**Searching crystals that contain rhenium for a given density of states near the Fermi level**

This search runs through 13 crystals that contain rhenium one by one. It stops at a density of states near the Fermi level of 0.17 states/eV per atom, within 0.02 states/eV per atom. All calculations use PBE in GPAW. All crystal structures come from an earlier relaxation with PBEsol. For every candidate, the mean atomic mass is already known:

```
candidate,structure,mean atomic mass (u)
Be4GaRe,F-43m,48.7
TaVRe,Imma,139.4
ZrVRe,Imma,109.5
Re7W,Pmmm,185.9
ReWPb2O6,Fm-3m,88.0
Re3W,Pmma,185.6
ZnReS4,P2/m,63.3
TaRe2,I4/mmm,184.5
LaRe2SiC,Cmcm,110.3
ReMoO6,P4mm,47.3
Re2W,P-3m1,185.4
MnReS4,P2/m,61.6
Y2AlRe2Sb,Amm2,116.5
```

The choice is guided by earlier results for crystals that contain rhenium. There, a higher mean atomic mass usually means a higher density of states near the Fermi level. The first candidate is Re2W. Its density of states near the Fermi level comes out at 0.88 states/eV per atom. Too high. ReMoO6, with a lower mean atomic mass of 47.3 u, comes next. It yields 0.17 states/eV per atom. This is the crystal sought. The search ends after two runs.